Finding the shear strain between [100] and [001] at which In2CuAg5 (Pmm2) reaches a target mean nearest-neighbour distance

At which shear strain between [100] and [001] the mean nearest-neighbour distance of In2CuAg5 (Pmm2) comes to 2.8804 Å, within 0.0030 Å, is settled here by calculations with PBE in VASP. Only the settings 0, +1.8, +3.6 and +5.4 % were available for the runs.

Starting at 0 %, the calculation gives 2.9111 Å. A value that is too high at an end of the range leaves just one direction to go. So the search moves to +3.6 %. This run gives 2.8786 Å. The tolerance is satisfied at this point, which concludes the search.